## Finding the biaxial strain in the (010) plane that gives SiSn3O8 (Pmmm) a chosen strain normal to the plane

We want to find the biaxial strain in the (010) plane at which SiSn3O8 (Pmmm) has a strain normal to the plane of 1.212 %, with a tolerance of 0.100 %. To do this, we run rigid-ion Morse calculations in LAMMPS at several settings. The available settings are -2, -1, +1 and +2 %. Any answer therefore has to be one of these values.

We begin at +1 % and obtain -0.583 %. The result so far is too low. Since a crystal that is stretched in a plane usually gets thinner across it, the next setting should lie on the side that corrects this, so we ran -1 %, which gave 0.611 %. Assuming the result changes linearly through the last two runs, the target lies at about -2.0 %. Using the nearest possible setting, -2 %, we obtain 1.251 %. This result meets the target within the tolerance, so we stopped the search at this point.